The task: find one of 10 crystals of space group R-3m that contain molybdenum whose transverse speed of sound is 2.243 km/s, within 0.060 km/s. We calculate candidates one by one with SevenNet-0 in SevenNet.

The table below shows the volume per atom for each candidate, taken from earlier calculations.

```
candidate  volume per atom (Å³)
Nb2Mn3Mo                  14.46
Nb2Co3Mo                  13.86
Ta3Mo2                    17.22
Nb2V3Mo                   15.68
CrMoN2                     9.35
Nb2Fe3Mo                  14.22
CrMoC2                     9.64
MoB3                       9.25
TiMoN2                     9.60
Ti3Mo2                    16.07
```

The choice follows a trend from earlier results for crystals of space group R-3m that contain molybdenum: a larger volume per atom mostly comes with a lower transverse speed of sound.

1. Candidate one is Nb2Fe3Mo. The calculation gives 2.582 km/s.
2. Above the target. Next comes Nb2V3Mo, with a larger volume per atom of 15.68 Å³. It gives 2.224 km/s.

This is the crystal we are looking for, so the search ends.